### Targeting a prescribed volume per atom of MnCdTe2 (Cm) via the biaxial strain in the (001) plane

We determine the biaxial strain in the (001) plane at which the volume per atom of MnCdTe2 (Cm) reaches 33.759 Å³ within 0.080 Å³, using r2SCAN calculations in VASP. Calculations are available only at the following settings: -2, -1, 0, +1 and +2 %.

Starting at 0 %, the calculation returns 33.431 Å³. It is known that stretching a crystal usually gives it more volume. As the value so far is too low, the search moves to +1 %, which gives 33.779 Å³. With this result inside the tolerance, the search concludes after two runs. An interpolated value of about +0.94 % corresponds to exactly 33.759 Å³.